Among 15 crystals that contain iron, we seek one whose maximum atomic spin moment is 2.574 μB, to within 0.060 μB. Runs in VASP with r2SCAN give the maximum atomic spin moment candidate by candidate. Earlier calculations supply the mean nearest-neighbour distances listed here for all candidates.

\begin{tabular}{lrr}
\hline
candidate & structure & mean nearest-neighbour distance (Å) \\
\hline
LaFe3B4O12 & R32 & 1.52 \\
FeCu2SnSe4 & I-42m & 2.44 \\
FeSn & P6/mmm & 2.68 \\
FeCo3Ni4B4 & Amm2 & 2.08 \\
Ta2FeO6 & P4\_2/mnm & 1.99 \\
CaFeClO2 & C2/m & 2.17 \\
SrLaFe2O5 & P4/mmm & 2.12 \\
FeNi6Pd & P4/mmm & 2.48 \\
FeCo2Si & Heusler & 2.42 \\
FeNi & CsCl type & 2.46 \\
Al3Fe4 & I4/mmm & 2.50 \\
FePt & CsCl type & 2.64 \\
MnFeSb & P-62m & 2.63 \\
Fe12CoNiPt2 & I4/mmm & 2.49 \\
AlFe2Mo & Heusler & 2.52 \\
\hline
\end{tabular}

Earlier results on crystals that contain iron guide the selection. Where the mean nearest-neighbour distance is larger, the maximum atomic spin moment is mostly smaller. The first candidate is Ta2FeO6, with a maximum atomic spin moment of 3.666 μB. That is too high, so the next candidate has a larger mean nearest-neighbour distance: FeCo2Si, at 2.42 Å. It gives 3.097 μB. Since the value is too high, we choose MnFeSb, whose mean nearest-neighbour distance is larger at 2.63 Å. Its result is 3.704 μB. Against the rule of thumb, MnFeSb lands further from the target. The mean nearest-neighbour distance is clearly not the only factor. Since the value is too high, we choose FeSn, whose mean nearest-neighbour distance is larger at 2.68 Å. Its result is 2.576 μB. The value falls within the tolerance, which makes this the crystal the search looks for.